Calculations with PBE in GPAW are made for one candidate at a time to find which of 14 crystals of space group P-4m2 has a Young's modulus of 87 GPa to within 3 GPa.

The formation energy of each candidate is known from earlier calculations and is listed below.

| candidate | formation energy (eV/atom) |
|---|---|
| Si3Sn | 0.1223 |
| HfSiC2 | 0.0160 |
| AlGaIn2Sb4 | -0.1404 |
| InCuTe2 | -0.2812 |
| AlGaIn2As4 | -0.3154 |
| ScZnInC2 | 0.4895 |
| Zn2TeSe | -0.5685 |
| Zn2SeS | -0.7580 |
| K3NaSe2 | -1.0681 |
| B2PN | -0.2706 |
| Al4BiSb3 | -0.1107 |
| HgCdSe2 | -0.4356 |
| ZnGeAs2 | -0.1414 |
| GaInSb2 | -0.1375 |

For crystals of space group P-4m2, earlier results link a higher formation energy to a mostly higher Young's modulus. The next candidate is chosen on that basis. First candidate: AlGaIn2As4. Calculated Young's modulus: 78 GPa. The value falls short of the target. Next is InCuTe2, which has a higher formation energy (-0.2812 eV/atom). Result: 51 GPa. InCuTe2 deviates from the expected trend: its value moved away from the target. Formation energy alone does not determine the outcome. Continuing. Since the result is below target, ZnGeAs2 is chosen for its higher formation energy of -0.1414 eV/atom. It gives 85 GPa. The search ends here with this crystal. Total: three runs.